### Screening of crystals with the rock-salt structure with respect to bulk modulus

For a set of 15 crystals with the rock-salt structure, a candidate with a bulk modulus of 247.70 GPa, within 10.00 GPa, was sought. The calculations were performed with the unnamed code and PBE, one candidate at a time. The following table lists the candidates together with their mean nearest-neighbour distance, taken from earlier calculations.

```
candidate  mean nearest-neighbour distance (Å)
MnS                                     2.5448
InP                                     2.7691
SnSb                                    3.0949
NbN                                     2.2106
VN                                      2.0584
TlI                                     3.5629
InSe                                    2.9605
GaAs                                    2.6961
CeS                                     2.8437
TaN                                     2.2084
HfN                                     2.2740
YTe                                     3.0846
ZrN                                     2.2973
ScC                                     2.3411
KF                                      2.7104
```

For crystals with the rock-salt structure, earlier results indicate that the bulk modulus is mostly lower when the mean nearest-neighbour distance is larger. This relation was applied in selecting the candidates. A value of 316.27 GPa was obtained for the first candidate, VN. Since the value exceeded the target, ZrN, with a larger mean nearest-neighbour distance of 2.2973 Å, was calculated next, yielding 250.80 GPa. With this value, the crystal sought was found, and no further candidates were examined.